### Selecting among crystals of space group I-4 by their Debye temperature

We searched 10 crystals of space group I-4 for a Debye temperature of 534.8 K (within 8.0 K). The Debye temperature of each candidate was computed in turn with MACE-MPA-0 in MACE 0.3.16. Each candidate's volume per atom is already available from earlier calculations, and we list these values here.

```
candidate,volume per atom (Å³)
InB4Sb4P,19.300
In4SbAs2P,30.300
Mg4BeSe5,24.973
CdCuAgSiS4,21.179
AlInAg2Te4,33.336
NaGa2AgSe4,26.688
BPS4,19.487
SrCaAu4O8,14.105
Ge5SnN8,12.405
AgPbBO4,14.589
```

Earlier work on crystals of space group I-4 shows that their volume per atom and Debye temperature mostly move in opposite directions: a larger volume per atom tends to mean a lower Debye temperature. This informs our choice.

Calculating Mg4BeSe5 first, we find a Debye temperature of 297.3 K. Being below the target, this calls for a candidate with a smaller volume per atom. Ge5SnN8, at 12.405 Å³, gives 535.8 K. That result lies within the tolerance, which makes this crystal the one sought. The search took two runs in total.